**The effective hole mass of crystals of space group Pnma: a search for a set value**

We look for an effective hole mass of 0.46 mₑ, within 0.10 mₑ, among 8 crystals of space group Pnma. Each candidate is calculated separately. The method is PBEsol, the program CP2K. The structures used here come from an earlier relaxation with r2SCAN.

Below is the band gap of each candidate, as found in earlier calculations.

```
candidate  band gap (eV)
GaPbBO4              3.1
LaScSe3              1.3
GaSnBO4              2.9
LaYSe3               1.7
Cs2PO3F              4.4
LaInSe3              0.9
CsBaI3               3.5
SrGaBO4              3.6
```

The band gap helps us here. In earlier results for crystals of space group Pnma, crystals with a larger band gap mostly also had a larger effective hole mass.

1. We begin with GaSnBO4 and obtain 1.84 mₑ.
2. The result is too high. A crystal with a smaller band gap should help. We choose LaYSe3, at 1.7 eV, and get 0.41 mₑ.

We have found a match. LaYSe3 gives 0.41 mₑ.